Using VASP 6.6.1 with PBEsol, we search for the biaxial strain in the (11-20) plane at which the volume per atom of LiTaO3 (R3c) equals 10.32 Å³, allowing 0.04 Å³. Runs can be performed at -2.4, -1.2, 0, +1.2 and +2.4 %, but not at any intermediate setting.

We start at -2.4 %, which gives 10.17 Å³. So far the value is too low. We know that stretching a crystal usually gives it more volume, so the search continues with 0 % and obtains 10.53 Å³.

Drawing a straight line through the latest two points puts the target near -1.4 %. At -1.2 %, the closest setting, the result is 10.35 Å³. This lies within the tolerance, which completes the search.